This page follows a search among 12 point defects in crystals that contain tellurium for a maximum gap near the Fermi level of 1.771 eV, within 0.060 eV. Each candidate gets its own PBEsol calculation in VASP 6.6.1.

We start from the distance to the site's neighbours of each candidate, which earlier calculations provide. These values appear in the table below.

| candidate | crystal structure | defect | mean distance to neighbours (Å) |
|---|---|---|---|
| Mg2ZnCdTe4 | Cm | 25% In | 2.93 |
| BeTeO4 | I-4 | B-doped, cell of 30 atoms | 1.48 |
| ZnTe | I-4m2 | 6.25% Li, +1.5% biaxial strain in the (001) plane | 2.67 |
| Ge4SnTe5 | Cm | Bi-doped, cell of 30 atoms | 2.96 |
| Bi2Sb2Te5Se | – | Sn-doped, sheet, cell of 20 atoms | 3.04 |
| MoTeS | – | Bi-doped, sheet, cell of 36 atoms | 2.86 |
| Mg2TeSe | Pmn2_1 | S-doped, cell of 32 atoms | 2.48 |
| Zn5Te2Se2S | Imm2 | 10% Ga | 2.53 |
| Mg8TeSeS6 | Cm | 12.5% Al | 2.36 |
| Zn6Te5Se | P3m1 | 6.67% Sb | 2.57 |
| Ga2HgTe4 | I-4 | Zn-doped, cell of 35 atoms | 2.62 |
| BeTe | wurtzite | 5.56% Bi | 2.47 |

We choose candidates using a trend from earlier results for point defects in crystals that contain tellurium: where the distance to the site's neighbours is larger, the maximum gap near the Fermi level is mostly smaller.

We begin with Sn-doped Bi2Sb2Te5Se and obtain a maximum gap near the Fermi level of 0.461 eV.

We need a higher result, so we take BeTe with 5.56% Bi, with a smaller distance to the site's neighbours of 2.47 Å. The calculation gives 1.773 eV.

This is the crystal we look for, and no further candidates are needed.